Finding the biaxial strain in the (0001) plane that gives GeBiSb3Te7 (P3m1) a target density

Target: a density of 6.49 g/cm³ for GeBiSb3Te7 (P3m1), within 0.01 g/cm³. The biaxial strain in the (0001) plane is varied. Runs use rev-vdW-DF2 in Quantum ESPRESSO. Runs are available only at 0, +1, +2 and +3 %.

First run: +1 %, giving 6.60 g/cm³. Current value: too high. It is known that stretching a crystal usually lowers its density. That points to +3 %, which gives 6.49 g/cm³. 6.49 g/cm³ at +3 % is close enough to 6.49 g/cm³. The search ends after two runs.